We look for the biaxial strain in its plane that gives ReMoS4 (single layer) a density of states near the Fermi level of 0.574 states/eV per atom, within 0.007 states/eV per atom, using LDA calculations in SIESTA. The available runs cover -3, -1.5, 0, +1.5 and +3 % and nothing in between.

The search opens at +1.5 %, where the result is 0.525 states/eV per atom.
The value is below the target. One point gives no direction, so we try +3 % next and get 0.570 states/eV per atom.
This lies close enough to the target to end the search.